We look for the biaxial strain in the (0001) plane that brings the mean nearest-neighbour distance of ZrPCl (P3m1) to 2.560 Å within 0.001 Å, calculating with PBE+D3(BJ) in GPAW 26.7.0. We can perform runs at -1.6, -0.8, 0, +0.8 and +1.6 %, but at no other settings.

A first calculation at −0.8 % returns 2.566 Å.

The value so far is too high. Since stretching a crystal usually moves its atoms apart, the next run moves to −1.6 %, which gives 2.560 Å. With 2.560 Å, the run at −1.6 % meets the target. The answer is therefore −1.6 %, found after two runs.